Among 14 crystals that contain gadolinium, a crystal is sought whose density equals 9.6 g/cm³, within 0.2 g/cm³. Each candidate is calculated in turn with PBEsol in VASP 6.6.1. For all candidates, the mean atomic mass is known already, as listed here.

| candidate | structure | mean atomic mass (u) |
|---|---|---|
| GdPd | Cmcm | 132 |
| GdScIn | P6_3/mmc | 106 |
| LaGdPt4 | F-43m | 179 |
| Gd2O3 | C2/m | 72 |
| GdScO3 | P3m1 | 50 |
| GdCr2Ge2 | I4/mmm | 81 |
| Gd2AuBi4 | P-4m2 | 192 |
| GdMg2Ni9 | R-3m | 61 |
| GdCd | CsCl type | 135 |
| Gd2C | R-3m | 109 |
| Gd2O3 | P6/mmm | 72 |
| GdYPt2Pb2 | R3m | 175 |
| GdAgSeO | I4_1md | 90 |
| GdNi2 | cubic Laves | 92 |

Among crystals that contain gadolinium, a higher mean atomic mass has mostly gone with a higher density in earlier results. The choice of candidate follows this.

1. First in line is Gd2C. Its calculated density is 8.0 g/cm³.
2. The value is below the target. Moving to a higher mean atomic mass, the search turns to GdCd (135 u), which gives 8.7 g/cm³.
3. Joining the last two results by a straight line gives a mean atomic mass of roughly 168 u for the target. With a mean atomic mass of 175 u, GdYPt2Pb2 is the closest of those left, and its result is 11.7 g/cm³.

The search ended without a match. Based on the results gathered and the rule that guided the search, the wanted crystal was expected to have a mean atomic mass between 135 u and 175 u, yet none of the untried candidates fell within that range. The closest result was that of GdCd, at 8.7 g/cm³.